Target mean nearest-neighbour distance of Sr2ZrSnO6 (I4/m) and the biaxial strain in the (110) plane that yields it

We search for the biaxial strain in the (110) plane at which the mean nearest-neighbour distance of Sr2ZrSnO6 (I4/m) reaches 2.187 Å within 0.002 Å, using PBEsol calculations in VASP. The available settings are limited to -2, -1, 0, +1 and +2 %.

A first run at 0 % gives a value of 2.169 Å. The current value is too low. Since stretching a crystal usually moves its atoms apart, the next run uses +1 % and gives 2.178 Å. A linear estimate from the last two runs places the target near +2.0 %. We run the closest available setting, +2 %, and obtain 2.187 Å. This lies within the tolerance of the target, and the search ends here.